The aim is to find, among 14 films with (101) faces, a crystal whose work function is 4.064 eV within 0.060 eV. Each candidate is calculated in turn with PBEsol in GPAW. Each candidate's mean nearest-neighbour distance is known from earlier calculations and appears in the following table.

```
candidate,crystal structure,film,mean nearest-neighbour distance (Å)
WSi2(101),I4/mmm,14.8 Å,2.5682
Ta2Si(101),I4/mcm,9.7 Å,2.5680
Zr2Ir(101),I4/mcm,10.6 Å,2.6728
BaCu2As2(101),–,"8 Å, As at the surface",2.5460
BaMn2Sb2(101),I4/mmm,4.2 Å,2.7469
ZrGeSb(101),P4/nmm,3.5 Å,2.7244
TiGa(101),P4/mmm,9.1 Å,2.7390
PtS(101),P4_2/mmc,6.0 Å,2.2557
Cu2GeSe4(101),I-42m,14.3 Å,2.3274
Ba2Mg(101),I4/mcm,11.2 Å,3.5540
LaMn2Ge2(101),I4/mmm,7.5 Å,2.5050
Al4CuRu(101),P4/mmm,6.7 Å,2.4404
CaCo2As2(101),I4/mmm,11.0 Å,2.3882
In(101),I4/mmm,8.1 Å,3.2541
```

Earlier results for films with (101) faces show that those with a larger mean nearest-neighbour distance mostly have a smaller work function, and this guides the choice. The first candidate is BaCu2As2(101), and its work function comes out as 4.404 eV. That lies above the target. Choosing a larger mean nearest-neighbour distance leads to ZrGeSb(101), at 2.7244 Å, which gives 4.195 eV. Linear estimate from the last two results: a mean nearest-neighbour distance of about 2.8362 Å. The closest remaining candidate is BaMn2Sb2(101), at 2.7469 Å, giving 4.061 eV. This crystal is the one that was looked for, so the search ends here.